Selecting from crystals of space group C2 by longitudinal speed of sound

The target is a longitudinal speed of sound of 3.355 km/s, within 0.040 km/s. The candidates are 9 crystals of space group C2. Each run uses Stillinger-Weber in LAMMPS 22 Jul 2025 on one candidate. Earlier calculations give the mean nearest-neighbour distance for every candidate. They are listed below.

```
candidate       mean nearest-neighbour distance (Å)
Cd6TeS5                                      2.5500
Cd2HgTeSeS                                   2.6158
Zn2Cd4Te3S3                                  2.5313
Hg6TeS5                                      2.5586
Cd4Hg2Te4SeS                                 2.6869
Zn2Cd4Te4SeS                                 2.6148
Zn3Cd6HgTe8Se2                               2.6742
ZnCd4Hg3Te8                                  2.7520
Cd2Hg3Te4Se                                  2.7174
```

The choice of candidates is guided by earlier results. For crystals of space group C2, those with a larger mean nearest-neighbour distance mostly have a lower longitudinal speed of sound.

The first run is for Zn3Cd6HgTe8Se2. It gives 3.535 km/s. The target is lower than this. A larger mean nearest-neighbour distance is needed. Cd2Hg3Te4Se, with 2.7174 Å, yields 3.062 km/s. The last two results define a straight line. It reaches the target at a mean nearest-neighbour distance of about 2.6906 Å. Cd4Hg2Te4SeS is nearest among those left, at 2.6869 Å, and it gives 3.378 km/s. The target of 3.355 km/s is reached within the tolerance. This crystal is the answer, found after three runs.